Finding a crystal with a given transverse speed of sound among crystals that contain osmium

The search ran over 12 crystals that contain osmium, looking for a transverse speed of sound of 1.0 km/s within 0.1 km/s. Candidates were calculated one after another with PET-OMat-S in UPET.

From earlier calculations we already had the mean nearest-neighbour distance of each candidate, listed below.

<table>
<tr><th>candidate</th><th>structure</th><th>mean nearest-neighbour distance (Å)</th></tr>
<tr><td>TiOs</td><td>CsCl type</td><td>2.681</td></tr>
<tr><td>OsAsP</td><td>P2_12_12</td><td>2.392</td></tr>
<tr><td>LaOs3Si2</td><td>P6/mmm</td><td>2.604</td></tr>
<tr><td>Al3GaOs2</td><td>C2</td><td>2.598</td></tr>
<tr><td>ThOs2</td><td>cubic Laves</td><td>2.891</td></tr>
<tr><td>CoOs5</td><td>R32</td><td>2.663</td></tr>
<tr><td>Ru3OsSb8</td><td>C2/m</td><td>2.654</td></tr>
<tr><td>VOsSb</td><td>half-Heusler</td><td>2.635</td></tr>
<tr><td>ZrMnCrOs</td><td>I-4m2</td><td>2.681</td></tr>
<tr><td>LaOs3Sn2</td><td>P6/mmm</td><td>2.816</td></tr>
<tr><td>In12FeOs3</td><td>Amm2</td><td>2.675</td></tr>
<tr><td>MgOsO3</td><td>R-3</td><td>2.005</td></tr>
</table>

The choice was guided by earlier results for crystals that contain osmium, where those with a larger mean nearest-neighbour distance mostly had a lower transverse speed of sound.

The search began with ZrMnCrOs, at 2.2 km/s.

To bring the value down, the next pick had a larger mean nearest-neighbour distance. It was ThOs2, whose mean nearest-neighbour distance was 2.891 Å, and the result was 1.0 km/s.

That matched the target of 1.0 km/s, and the search ended after two runs.